### A crystal with a given band gap among crystals that contain lutetium

Among 14 crystals that contain lutetium, we look for one with a band gap of 4.7 eV, to within 0.2 eV. Candidates are calculated one after another with PBE in CP2K. The structures used here come from an earlier relaxation with PBEsol.

Known values of the mean atomic mass for the candidates are listed here.

\begin{tabular}{lrr}
\hline
candidate & structure & mean atomic mass (u) \\
\hline
LaLuPCl & R3m & 95.1 \\
LuScSi2O7 & C2 & 35.3 \\
Lu2AlGaO6 & R3 & 54.3 \\
LuSc2BiO6 & P4/mmm & 57.0 \\
Lu2Ti2O7 & Fd-3m & 50.7 \\
LuTaO4 & P2/c & 70.0 \\
LaLuAl2O6 & P4/nbm & 46.4 \\
LuCo3Ag2 & P6/mmm & 94.6 \\
LuScSiGeO7 & P1 & 39.3 \\
Lu2BiP & R-3m & 147.5 \\
Lu3InN4 & C2/m & 87.0 \\
LuSe & rock salt & 127.0 \\
Lu2Al2SiGe & Imm2 & 84.1 \\
LuScGe2O7 & C2 & 43.4 \\
\hline
\end{tabular}

Earlier results for crystals that contain lutetium show that those with a higher mean atomic mass mostly have a smaller band gap. This guides the choice of the next candidate.

The first candidate is LuTaO4, with a band gap of 4.1 eV. Below the target: the next choice is LuSc2BiO6, with a lower mean atomic mass of 57.0 u, giving 1.2 eV. The step to LuSc2BiO6 went the wrong way, contrary to the rule of thumb. The mean atomic mass is only part of the picture. Since the value falls short, we try LuScSi2O7, whose mean atomic mass is lower at 35.3 u. It gives 4.8 eV. The match is within the tolerance, so the search over crystals is complete.